Calculations with PBE in CP2K are made one candidate at a time, to find which of 13 crystals that contain platinum has a density of states near the Fermi level of 0.375 states/eV per atom, within 0.030 states/eV per atom.

Each candidate's mean nearest-neighbour distance has been calculated before, and the values are listed below.

```json
[
  {"candidate": "LuPt3 (Cu3Au type)", "mean nearest-neighbour distance (Å)": 2.887},
  {"candidate": "AlCuPtRh (F-43m)", "mean nearest-neighbour distance (Å)": 2.648},
  {"candidate": "AgPt3 (Cu3Au type)", "mean nearest-neighbour distance (Å)": 2.829},
  {"candidate": "Hg2Pt (antifluorite)", "mean nearest-neighbour distance (Å)": 2.829},
  {"candidate": "Al5PtW2 (P4/mmm)", "mean nearest-neighbour distance (Å)": 2.730},
  {"candidate": "PtAs2 (Pnnm)", "mean nearest-neighbour distance (Å)": 2.492},
  {"candidate": "TiPt (Pmma)", "mean nearest-neighbour distance (Å)": 2.757},
  {"candidate": "Ti3Ta2CuPt4 (P4mm)", "mean nearest-neighbour distance (Å)": 2.781},
  {"candidate": "CoPtSi4 (P4/mmm)", "mean nearest-neighbour distance (Å)": 2.363},
  {"candidate": "NiPt2RuGe4 (Pm)", "mean nearest-neighbour distance (Å)": 2.482},
  {"candidate": "Li2PtC2 (P-3m1)", "mean nearest-neighbour distance (Å)": 1.831},
  {"candidate": "CaPt5 (P6/mmm)", "mean nearest-neighbour distance (Å)": 2.773},
  {"candidate": "Al3Cu2Pt (Fmm2)", "mean nearest-neighbour distance (Å)": 2.471}
]
```

Guided by earlier results for crystals that contain platinum, the search relies on the finding that those with a larger mean nearest-neighbour distance mostly show a higher density of states near the Fermi level.

To begin, Ti3Ta2CuPt4 is calculated. Its density of states near the Fermi level is 0.988 states/eV per atom. Above the target, then. Next in line is CoPtSi4, chosen for its smaller mean nearest-neighbour distance of 2.363 Å, and it gives 0.215 states/eV per atom. The last two points suggest, along a straight line, a mean nearest-neighbour distance near 2.450 Å. Among those left, Al3Cu2Pt is closest at 2.471 Å, and its result is 0.358 states/eV per atom. That matches the target of 0.375 states/eV per atom, so this crystal is the one sought.